# Dependence of the volume per atom of HfTaSeS3 (P3m1) on the strain along [1-100] under uniaxial stress

To find the strain along [1-100] under uniaxial stress for which the volume per atom of HfTaSeS3 (P3m1) is 20.56 Å³ (within 0.02 Å³), I ran a series of PBE+D3(BJ) calculations in the unnamed code. Only -2.25, -1.5, -0.75 and 0 % can be used as settings.

Starting at −1.5 %, I obtain 20.42 Å³. The value so far is too low. Since stretching a crystal usually gives it more volume, I moved to −0.75 %, which gave 20.52 Å³. The last step went in the right direction but not far enough, so I continued to 0 %. It gives 20.62 Å³. Between the neighbouring settings −0.75 % and 0 % the result crosses the target of 20.56 Å³, but neither run falls within the tolerance. Of the two, −0.75 % is closer, at 20.52 Å³. Interpolating linearly, I estimate that the target would be reached at about −0.45 %.

Below, each run mentioned in the text appears in the order in which I performed it.

```
strain (%)  volume per atom (Å³)
−1.5                       20.42
−0.75                      20.52
0                          20.62
```